This section searches 10 crystals that contain antimony for an elastic constant C13 of 42 GPa ± 1 GPa. Calculations use LDA in SIESTA 5.4.2, one candidate at a time.

Table: volume per atom per candidate, from earlier calculations.

| candidate | structure | volume per atom (Å³) |
|---|---|---|
| In2BiSb | P-4m2 | 35.578 |
| BiSbTeSe2 | R3m | 28.496 |
| BiSbS3 | R3m | 23.811 |
| Ba2GaSbO6 | P4/mmm | 12.987 |
| InAlSb2 | P3m1 | 31.256 |
| BiSbSe3 | R3m | 26.843 |
| GaInSb2 | R3m | 31.106 |
| BiSbTe3 | R3m | 31.897 |
| SiPbSbAs | R3m | 31.966 |
| InBSbN | R3m | 16.872 |

Trend used for selection, valid for crystals that contain antimony: a larger volume per atom usually goes with a lower elastic constant C13, according to earlier results.

1. The first candidate is GaInSb2. Its elastic constant C13 is 29 GPa.
2. Below target. A candidate with a smaller volume per atom is taken: BiSbSe3, volume per atom = 26.843 Å³, giving 36 GPa.
3. Linear estimate from the last two results: volume per atom ≈ 23.189 Å³. Nearest remaining candidate: BiSbS3 (23.811 Å³), result 33 GPa.
4. BiSbS3 does not follow the rule of thumb: its result lies further from the target. Volume per atom alone does not determine the outcome. Since the value is below the target, InBSbN is chosen for its smaller volume per atom (16.872 Å³). Result: 42 GPa.

This crystal fits the search, which ends after four runs.